**Finding the thickness of a film with (11-20) faces that gives MgZnO2 (R3m) a chosen electron affinity**

The goal is to find the thickness of a film with (11-20) faces that gives MgZnO2 (R3m) an electron affinity of 3.07 eV, within 0.01 eV. Calculations with HSE06 in VASP are used for this. The crystal structures had been relaxed with r2SCAN before these calculations. Runs are possible only at the following settings: 4.9, 6.5, 8.1 and 9.7 Å.

At 8.1 Å, the first run gives 3.03 eV. This value is too low. One run does not show which way to go. So a second run is made at 6.5 Å. It gives 3.00 eV.

The last step went the wrong way. So the next run is at 9.7 Å, on the other side. It gives 3.07 eV. The target of 3.07 eV is met within the tolerance. The search took three runs.